Selection of a crystal by Young's modulus from crystals that contain niobium

Target: a Young's modulus of 254.6 GPa, within 9.0 GPa, among 15 crystals that contain niobium. Each candidate is calculated in turn with PET-OMat-S in UPET 0.3.1.

The table lists the formation energy of the candidates, taken from earlier calculations.

| candidate | formation energy (eV/atom) |
|---|---|
| TaNb2VN4 (P-6m2) | -1.14 |
| Nb3V2N5 (R-3m) | -0.95 |
| Nb3AlPtMo3 (Pmm2) | -0.26 |
| Ti4NbN5 (I4/m) | -1.61 |
| Nb2W3Mo3 (R-3m) | -0.06 |
| TiNbAl2Ru4 (P4/mmm) | -0.70 |
| NbAs2 (C2/m) | -0.48 |
| TaNbCN (R-3m) | -0.81 |
| TaNb3As2P2 (Pmm2) | -0.79 |
| TaNb4C5 (C2/m) | -0.55 |
| ZrTiNbN3 (P3m1) | -1.49 |
| Nb5CrGa2 (P-4m2) | -0.10 |
| TaNb2P3 (P-6m2) | -0.97 |
| Ta2Nb2Sb3As4P (Cm) | -0.31 |
| ZrNbSi4 (F222) | -0.53 |

Earlier results for crystals that contain niobium show that those with a higher formation energy mostly have a lower Young's modulus, which guides the choice.

We start with Ti4NbN5, which gives 383.5 GPa. Too high, so we move to a higher formation energy: TaNb2P3, with -0.97 eV/atom, gives 294.6 GPa. By a straight line through the two latest results, the target lies near a formation energy of -0.68 eV/atom. TiNbAl2Ru4, at -0.70 eV/atom, is nearest and gives 253.8 GPa. This lies within tolerance, so this crystal is the one sought.